The task in this exercise is to find the pressure that brings the volume per atom of KLiSn4Cl10 (I422) to 22.75 Å³, to within 0.20 Å³, using r2SCAN as implemented in VASP 6.6.1. Calculations are available only at the following settings: 0, 1.5, 3 and 4.5 GPa.

To start, we try 3 GPa, which gives 23.76 Å³.

So far the result is too high. We know that pressure lowers the volume per atom. Following that, the next run uses 4.5 GPa and yields 22.83 Å³. With this result inside the tolerance, the search ends after two runs.